To find the biaxial strain in the (001) plane that brings the volume per atom of Ca3BN3 (P4/mmm) to 13.872 Å³ (within 0.030 Å³), I ran a series of PBEsol calculations in GPAW. For this I'm restricted to runs at -3.6, -2.4, -1.2 and 0 %.

My first run was at -3.6 %, which gives 13.671 Å³. The result so far is too low, and stretching a crystal usually gives it more volume. That points to -1.2 %, and the run there gave 14.103 Å³. A linear estimate from the last two runs gives roughly -2.5 %, so the next run was at -2.4 %, the closest I can do, with 13.882 Å³. Since this is within the tolerance, I ended the search here.